A target electronic permittivity among crystals that contain rubidium

This record follows a search through 8 crystals that contain rubidium for an electronic permittivity of 3.927, within 0.050. Each candidate is calculated in turn with PBE, using VASP. Earlier calculations give the band gap for every candidate, as shown in the following table.

| candidate | structure | band gap (eV) |
|---|---|---|
| Cs2RbI3 | I4/mmm | 3.80 |
| Rb2HfCl6 | Fm-3m | 4.17 |
| CsRbCl2 | P4/mmm | 4.88 |
| CsRbCaZnBr6 | F-43m | 2.54 |
| RbTaO3 | R3m | 2.51 |
| Rb2PtBr3Cl3 | R3m | 1.59 |
| CsRb3Br2F2 | I4/mmm | 4.14 |
| RbNa3H4 | Pm-3m | 2.55 |

For crystals that contain rubidium, earlier results suggest that a larger band gap usually comes with a lower electronic permittivity, and the search follows this.

1. For the first candidate, Cs2RbI3, the electronic permittivity comes out as 2.701.
2. Since the value falls short of the target, RbTaO3 was taken next because of its smaller band gap of 2.51 eV. The result is 5.152.
3. The result lies above the target, so the search moves to a larger band gap. RbNa3H4, at 2.55 eV, gives 3.123.
4. The value lies below the target. The next candidate, CsRbCaZnBr6, has a smaller band gap of 2.54 eV and yields 3.408.

The search ends here without a match. Judging by the results so far and the rule that guided the search, the crystal we are looking for should have a band gap between 2.51 eV and 2.54 eV, but none of the candidates not yet computed falls in that range. The closest result came from CsRbCaZnBr6, at 3.408.